**Selection among crystals that contain magnesium by minimum direct gap**

This section describes a search among 10 crystals that contain magnesium for one whose minimum direct gap equals 1.0 eV, within 0.1 eV. Each candidate is calculated individually with PBE+D3 in GPAW 26.7.0. All calculations were performed on structures that had been relaxed beforehand with PBEsol.

The mean atomic mass is already known for each candidate and is listed in the following table.

| candidate | structure | mean atomic mass (u) |
|---|---|---|
| MgZnGeSnO6 | R3 | 37.7 |
| LaLuMgS4 | I4mm | 66.6 |
| MgTe | P6_3mc | 76.0 |
| CaMgC2O6 | R-3 | 18.4 |
| Mg2ZnHgS4 | Cm | 55.4 |
| Mg4PNCl2 | I-4m2 | 26.6 |
| MgTe2 | Pa-3 | 93.2 |
| MgCdF4 | Cmmm | 35.5 |
| MgCdTe2 | R3m | 98.0 |
| Mg2ZnHgTe4 | Cm | 103.1 |

Previous calculations on crystals that contain magnesium show a tendency for the minimum direct gap to be smaller when the mean atomic mass is higher. This tendency informs the choice of the next candidate.

1. The first calculation is carried out for LaLuMgS4 and yields a minimum direct gap of 2.1 eV.
2. As the result is too high, a candidate with a higher mean atomic mass is taken next. For MgTe2 (93.2 u), the calculation gives 1.1 eV.

This crystal meets the criterion, and no further candidates need to be examined.